# Finding the right effective hole mass among crystals of two elements

To find which of 12 crystals of two elements has an effective hole mass of 0.37 mₑ within 0.07 mₑ, we run PBEsol calculations in the unnamed code, one candidate at a time. Each candidate's band gap has been calculated before, and the values are gathered here.

| candidate | structure | band gap (eV) |
|---|---|---|
| BN | wurtzite | 4.964 |
| Gd2O3 | P-3m1 | 2.978 |
| Nb2O5 | Pmmn | 2.190 |
| SrCl2 | fluorite | 5.252 |
| Mg3As2 | Pn-3m | 0.598 |
| MgS | P6_3mc | 3.317 |
| ZnO | P4_2/mnm | 0.703 |
| Sc2O3 | Pna2_1 | 4.220 |
| Cu2S | P4_32_12 | 0.608 |
| AlN | rock salt | 4.546 |
| InP | zinc blende | 0.569 |
| Mg3P2 | Ia-3 | 1.472 |

For crystals of two elements, a larger band gap has mostly gone along with a larger effective hole mass in earlier results. That trend guides which candidate to try.

The first candidate is Mg3P2, with an effective hole mass of 0.45 mₑ. Too high, so a smaller band gap is called for. The next choice is ZnO, at 0.703 eV, and it yields 0.38 mₑ. That makes it the crystal the search was after, and it ends after two runs.